The question is which of 16 crystals of space group P3m1 that contain nitrogen has an elastic constant C33 within 10.0 GPa of 406.8 GPa. MACE-MPA-0+D3(BJ) calculations in MACE are done for one candidate at a time.

The table below lists the formation energy of each candidate, taken from earlier calculations.

```
candidate   formation energy (eV/atom)
AlGaPN                           -0.49
Ga2BiN3                          -0.14
GaIn5N6                          -0.11
YScAlN3                          -1.65
SiPbN2                           -0.27
MgGeN2                           -0.55
Al2GaIn3N6                       -0.55
InAlN2                           -0.70
ScAlInN3                         -1.06
BaSiN2                           -0.35
Al4GaInN6                        -1.10
Ga6As5N                          -0.21
YScInN3                          -1.25
SiGeN2                           -0.55
ScAl2InN4                        -1.15
ScInN2                           -0.90
```

For crystals of space group P3m1 that contain nitrogen, earlier results indicate that the elastic constant C33 is mostly lower when the formation energy is higher. This rule guided the next choice. The first calculation is for YScInN3 and gives 283.3 GPa. Too low a value calls for a lower formation energy. The next candidate, YScAlN3 with -1.65 eV/atom, gives 408.3 GPa. This crystal is therefore the one that was looked for.